Finding a match for a specified band gap among crystals that contain hydrogen

To find a crystal among 15 crystals that contain hydrogen whose band gap equals 2.60 eV within 0.20 eV, we calculated the band gap candidate by candidate using LDA in Quantum ESPRESSO. All calculations were performed on structures that had previously been relaxed with PBE+D3(BJ).

As a guide to the search, the table below lists the mean atomic mass of each candidate, which is already known.

```
candidate          mean atomic mass (u)
Ga3P3H2 (R3m)                      38.0
H6CNF (R3m)                         5.7
ScAuH2F2 (R3m)                     47.0
NaBH8O7 (P-1)                       9.1
InH3O3 (P2_1/c)                    23.7
HfSb2H2O6 (P-3m1)                  47.3
NbSbH8 (C2/m)                      22.3
RbBH8O7 (P-1)                      12.7
Mg4H2O5 (P-3m1)                    16.3
CdH2O2 (P-3m1)                     29.3
CaCdH4O4 (P2/m)                    22.1
LiHO (P2_1/m)                       8.0
LiHO (P4/nmm)                       8.0
SrHBr (P4/nmm)                     56.2
RbHO (P2_1/m)                      34.2
```

The choice of candidates was guided by earlier results for crystals that contain hydrogen, in which a higher mean atomic mass mostly goes together with a smaller band gap.

We began with NbSbH8, for which the calculation yields 0.00 eV.

The value falls short of the target, and we therefore selected H6CNF, whose mean atomic mass of 5.7 u is lower. Its calculation gives 5.88 eV.

A straight line through the last two results puts the target at a mean atomic mass of about 15.0 u. Of those left, Mg4H2O5 comes nearest (16.3 u), and it gives 4.33 eV.

The value exceeds the target, and we therefore selected CaCdH4O4, whose mean atomic mass of 22.1 u is higher. Its calculation gives 2.44 eV.

The crystal thus meets the target of 2.60 eV within the tolerance and is the one the search was aimed at.